Which of these 15 crystals that contain tin comes to a volume per atom of 12.4 Å³, within 0.7 Å³? Each is calculated in turn with PBEsol using the unnamed plane-wave code. The table below gives the known mean atomic mass of every candidate.

```
candidate    structure  mean atomic mass (u)
HfW2SnSe8         C2/m                   108
HgSn2Te2Se      I4/mmm                   129
ZrHfGeSnO8         I-4                    49
SnPb3S4           Cmmm                   109
ZnAg2SnS4        I-42m                    66
Au3Pd5Sn8           Pm                   130
MgSn3       Cu3Au type                    95
SnPI                Cm                    92
SiSn2CO8          P3m1                    34
Zn3CdSn2O8          Pm                    48
ZrHf2Sn3N8          P1                    65
Mg4SiSnO8        F-43m                    27
NiCu4Sn             C2                    72
CuAgSn2           P3m1                   102
Zn2HgSn             Cm                   113
```

The choice of candidate follows a pattern seen earlier for crystals that contain tin. Where the mean atomic mass is higher, the volume per atom is mostly larger as well.

For CuAgSn2, calculated first, the result is 20.2 Å³. The last value is too high. A lower mean atomic mass points to ZrHf2Sn3N8, at 65 u, which gives 15.2 Å³. A straight line through the last two results puts the target at a mean atomic mass of about 44 u. Of the remaining candidates, Zn3CdSn2O8 comes nearest, with 48 u, and it gives 12.0 Å³. The search stops here, since this crystal meets the requirement. It took three runs.